## Finding a crystal with a chosen density among crystals of space group Pm

Our task is to find, among 11 crystals of space group Pm, a crystal with a density of 4.505 g/cm³, within 0.080 g/cm³. Each candidate gets its own GFN1-xTB calculation in tblite.

The mean atomic mass is known for each crystal, and we list it below:

| candidate | mean atomic mass (u) |
|---|---|
| Al2Ga2AsP3 | 45.16 |
| Si2GeC | 35.20 |
| Al10SbAsP8 | 35.71 |
| Si2Sn | 58.29 |
| Al2GaIn2P5 | 50.82 |
| Al5GaP6 | 32.54 |
| Al3In3SbAs2P3 | 65.83 |
| AlGa2In3P6 | 58.06 |
| AlGa3SbAs2P | 67.34 |
| Nb2Mo2Se5S | 80.46 |
| Al4GaInB2P8 | 35.12 |

For crystals of space group Pm, earlier results tell us something useful: when the mean atomic mass is higher, the density is mostly higher too. So we let the mean atomic mass steer the search.

We try AlGa3SbAs2P first and find 4.637 g/cm³. That is too high, so we pick a crystal with a lower mean atomic mass: Al3In3SbAs2P3, at 65.83 u, which gives 4.490 g/cm³. So this is the crystal we are looking for, and we stop after two runs.